### Finding the share of Te replaced by P that gives AuTe2I (Pmma) a chosen formation energy

For AuTe2I (Pmma), the formation energy depends on the share of Te replaced by P. We look for the setting that gives 0.038 eV/atom, within 0.010 eV/atom, using PBE in VASP 6.6.1. Not every setting can be computed. The runs are limited to 0, 25, 50, 75 and 100 %.

At 0 %, the starting point, the value comes out as −0.153 eV/atom. The opening run, at one extreme of the settings, fell short of the target. Because of this, only settings on one side are left. We try 25 % next and obtain −0.079 eV/atom.

A straight line through the last two runs reaches the target at about 65 %. The nearest available setting is 75 %, which gives 0.044 eV/atom. This meets the target of 0.038 eV/atom within the tolerance. The search took three runs.